# The minimum direct gap of Ge3SnO8 (Immm) as a function of strain along [010] under uniaxial stress

At which strain along [010] under uniaxial stress does the minimum direct gap of Ge3SnO8 (Immm) come to 1.31 eV, within 0.01 eV? I answered this with PBEsol calculations in GPAW. Runs can be done at -2.4, -1.2, 0, +1.2 and +2.4 % and at no other setting.

At +1.2 %, the first run gave 1.10 eV. The value is too low, and one run alone does not show the direction. A second run at +2.4 % gave 1.05 eV.

A straight line through the last two runs reaches the target at about -3.8 %. The nearest setting available is -2.4 %, and it gave 1.31 eV. Since this lies within the tolerance, no further runs were needed. The search took three runs in total.